Which of 9 crystals that contain gallium has a formation energy of −2.2179 eV/atom, to within 0.0600 eV/atom? To answer this, the formation energy is calculated for one candidate at a time, with MACE-MPA-0 in MACE.

The table below lists the volume per atom of each candidate, taken from earlier calculations.

```
candidate    structure  volume per atom (Å³)
Al2Ga3InP6          C2                 21.78
GaAlAs2             Cm                 23.64
Ga3InB4O12         R32                  9.76
Zn3GaInO6          R3m                 12.33
GaInAsP           Ima2                 25.20
AlGaInSb2As         C2                 29.62
AlGa3Sb4            Cm                 29.83
Li2Ga2CdSn         R3m                 21.60
AlGa3AsN3         Amm2                 14.21
```

For crystals that contain gallium, previous results indicate that the formation energy is mostly higher where the volume per atom is larger. The search makes use of this when choosing the next crystal.

We start with Zn3GaInO6. Its formation energy is −1.7143 eV/atom.

That is too high, so the next candidate is a crystal with a smaller volume per atom: Ga3InB4O12, whose volume per atom is 9.76 Å³. It gives −2.2351 eV/atom.

That matches the target, −2.2179 eV/atom, and the search ends here.